The target is a density of 3.79 g/cm³, within 0.20 g/cm³. The candidates are 11 crystals of the CdI2 type that contain sulfur. They are calculated one after the other with r2SCAN+D3(BJ) in the unnamed code. Each candidate's mean atomic mass is already available. The table shows it:

```
candidate  mean atomic mass (u)
NiS2                         41
PdS2                         57
SiS2                         31
PtS2                         86
ZrS2                         52
TiS2                         37
NbS2                         52
HfS2                         81
SnS2                         61
VS2                          38
TaS2                         82
```

Among crystals of the CdI2 type that contain sulfur, those with a higher mean atomic mass mostly have a higher density. We use this trend to choose the next candidate. NbS2 is calculated first and gives 4.50 g/cm³. The result is above the target, so we pick a crystal with a lower mean atomic mass. This is NiS2, with 41 u. It yields 4.38 g/cm³. Above target. We move to a lower mean atomic mass and calculate SiS2, at 31 u. This gives 2.82 g/cm³. A straight line through the two latest results hits the target at a mean atomic mass of roughly 37 u. The best match left is TiS2 with 37 u. Its value is 3.25 g/cm³. The value falls short. A higher mean atomic mass should help, so VS2 (38 u) is next. It gives 3.78 g/cm³. Its result lies within the tolerance of the target value, 3.79 g/cm³. This crystal is the one sought.